Lattice parameter c of TaNb3P4 (Cm) as a function of share of Nb replaced by V: locating a target value

This section determines, by PBEsol calculations in VASP, the share of Nb replaced by V that brings the lattice parameter c of TaNb3P4 (Cm) to 6.3162 Å with a tolerance of 0.0200 Å. The available runs are restricted to 0, 33.3, 66.7 and 100 %.

Starting at 33.3 % yields 6.5254 Å.

This is above the target, and a single run does not show which way to move, so a second run is made at 66.7 %. It gives 6.4577 Å.

The change was in the right direction but too small. A run further along, at 100 %, gives 6.3267 Å.

This falls within tolerance, so the search is complete after three runs.